# Share of Ga replaced by Al needed for a given mean nearest-neighbour distance in GaInN2 (P3m1)

The question here is at which share of Ga replaced by Al the mean nearest-neighbour distance of GaInN2 (P3m1) reaches 1.9746 Å, within 0.0030 Å. It is answered with PBE calculations in VASP 6.6.1. For this question the available runs cover 0, 33.3, 66.7 and 100 % only.

Starting at 100 %, the calculation gives 1.9669 Å.
The opening run sat at the end of the available range and fell short of the target. Only one direction is left to try, so 33.3 % follows, with a result of 1.9862 Å.
A linear estimate from the last two results puts the target near 73 %, so the next run is at 66.7 %, the closest setting available, and gives 1.9758 Å.
The value is close enough to the target of 1.9746 Å, which ends the search after three runs.